Task: find the pressure at which the mean nearest-neighbour distance of Rb (bcc) reaches 4.2490 Å, within 0.0500 Å. Calculations with PBEsol in VASP answer this. At 0, 2, 4, 6 and 8 GPa a run is possible, and at no other setting.

At 0 GPa, the first result is 4.8236 Å.

Current value: too high. It is known that pressure usually brings the atoms closer together. Accordingly, 2 GPa comes next and gives 4.2837 Å.

Here the search ends, since the result is within the tolerance.